Finding the strain along [110] under uniaxial stress that gives FeN (zinc blende) a target transverse strain

Goal of this workflow: a transverse strain of 0.6 % (within 0.1 %) for FeN (zinc blende), reached by adjusting the strain along [110] under uniaxial stress. Each run is a PBEsol calculation in the unnamed plane-wave code. The settings available for a run are -1.6, -0.8, +0.8 and +1.6 %, and nothing in between.

Our first setting is +0.8 %, which gives −0.3 %.

We know that a crystal that is stretched in one direction usually shrinks across it. With the current value too low, the workflow steps to −0.8 % and obtains 0.3 %.

From the last two runs, a linear estimate lands at about −1.60 %. The closest setting we have is −1.6 %. There the value is 0.6 %.

This meets the target within the tolerance. The search took three runs in total.